Selecting from crystals that contain scandium by shear modulus

Using SevenNet with SevenNet-0+D3(BJ), we go through 13 crystals that contain scandium, one at a time, to find a shear modulus of 61.17 GPa within 3.00 GPa.

Earlier work has given us the volume per atom for all candidates, shown in the following table.

```
candidate             volume per atom (Å³)
NaScTi2O6 (Fm-3m)                     11.1
Sc3InO6 (Pc)                          11.6
Y3ScAl4In4N12 (P3m1)                  11.6
Sc2I3Br3 (R3)                         34.4
ScAlCu2O4 (C2/m)                      11.4
Sc2AlGaO6 (Cm)                        11.1
ScGaIn2O6 (R-3)                       11.9
ScGaCu2O4 (C2/m)                      12.0
Sc5AlN6 (C2/m)                        10.7
La2ScAlO6 (C2/m)                      12.0
ScSb3Te3Se3 (R3m)                     28.1
Sc3AlO6 (R3)                          10.9
ScTaO4 (P2_1)                         10.9
```

Among crystals that contain scandium, a larger volume per atom has mostly gone with a lower shear modulus in earlier results, which helps us decide what to try.

We start with ScTaO4, whose shear modulus comes out as 88.72 GPa. With the result above the target, the next choice is ScGaCu2O4, which has a larger volume per atom of 12.0 Å³. Its result is 41.38 GPa. With the result below the target, the next choice is NaScTi2O6, which has a smaller volume per atom of 11.1 Å³. Its result is 95.20 GPa. That is too high, so the next candidate should have a larger volume per atom: ScGaIn2O6, with 11.9 Å³. It gives 61.40 GPa. That lies close enough to 61.17 GPa, so this is the crystal the search was meant to find.